For Sn (I4_1/amd), the biaxial strain in the (001) plane was sought at which the Fermi velocity equals 12.841 ×10⁵ m/s to within 0.020 ×10⁵ m/s, using GPAW with PBEsol. Runs can be carried out at 0, +1.5, +3 and +4.5 % and at no other settings.

An initial calculation at 0 % resulted in 12.907 ×10⁵ m/s. A value that was too high was obtained with the first run, which used an extreme setting. Settings on one side only are left to be tried. +3 % was run next and yielded 12.734 ×10⁵ m/s. Joining the last two results by a straight line puts the target at roughly +1.1 %. At +1.5 %, the nearest available setting, the result was 12.829 ×10⁵ m/s. The required value of 12.841 ×10⁵ m/s is reproduced within the tolerance. No further settings were tried.